**Screening crystals that contain zirconium for a target band gap**

The target is a band gap of 2.701 eV, within 0.200 eV. There are 10 crystals that contain zirconium to choose from. Each is calculated in turn with r2SCAN in the unnamed code.

Earlier calculations give the mean nearest-neighbour distance of each candidate. The table lists these values.

```
candidate    structure  mean nearest-neighbour distance (Å)
Zr3O            P6_322                               2.2730
ZrTiN2            R-3m                               2.1852
SrZrAl2O6          R32                               1.9573
ZrMoN2           P-6m2                               2.1899
ZrSnPb2O6         Pmm2                               2.1054
Ca2Zr2S3O3        Fmm2                               2.2514
Zr3HfO8           R-3m                               2.1960
Zr4Ti3SnO16       Pmm2                               2.0248
ThZr2O6           C2/m                               2.0676
Zr3SnO8          I-42m                               2.0377
```

For crystals that contain zirconium, earlier results link the mean nearest-neighbour distance and the band gap. A larger mean nearest-neighbour distance mostly means a smaller band gap. The choice of candidates follows this rule. We start with Zr3HfO8, which gives 3.922 eV. Too high. A crystal with a larger mean nearest-neighbour distance is next. Zr3O has 2.2730 Å and gives 0.000 eV. This is too low, so the next candidate has a smaller mean nearest-neighbour distance: Ca2Zr2S3O3, with 2.2514 Å. It gives 1.773 eV. The search ends without a match. From the results so far and the search rule, the wanted crystal should have a mean nearest-neighbour distance between 2.1960 Å and 2.2514 Å. No untried candidate lies in that range. The closest result was that of Ca2Zr2S3O3, at 1.773 eV.